To identify, among 9 sheets that contain molybdenum, a crystal with an ionisation energy of 7.96 eV to within 0.10 eV, r2SCAN+rVV10 calculations in VASP are carried out for one candidate after another.

Earlier calculations give the band gap of each candidate, as listed in the table below.

| candidate | form | band gap (eV) |
|---|---|---|
| WMoSe4 | single layer | 1.594 |
| Mo2SeS3 | 2 layers | 1.367 |
| CdMoTeO6 | single layer | 3.581 |
| WMoTe4 | single layer | 1.171 |
| ZnMoO4 | 2 layers | 3.086 |
| WMoTe3Se | 2 layers | 1.181 |
| MoTe4Br | single layer | 1.254 |
| MoTe2 | 3 layers | 1.013 |
| CoMoTeO6 | single layer | 1.679 |

Which candidate to try is decided with reference to sheets that contain molybdenum, for which earlier work shows that a larger band gap is mostly accompanied by a higher ionisation energy. First in line is WMoSe4, with a calculated ionisation energy of 5.46 eV. As the result falls short of the target, the next candidate should have a larger band gap. CdMoTeO6, with 3.581 eV, yields 8.29 eV. Of the candidates not yet calculated, ZnMoO4, with a band gap of 3.086 eV, lies nearest to the linear estimate of 3.349 eV. It gives 8.01 eV. This is the crystal that was sought, and the search ends after three runs.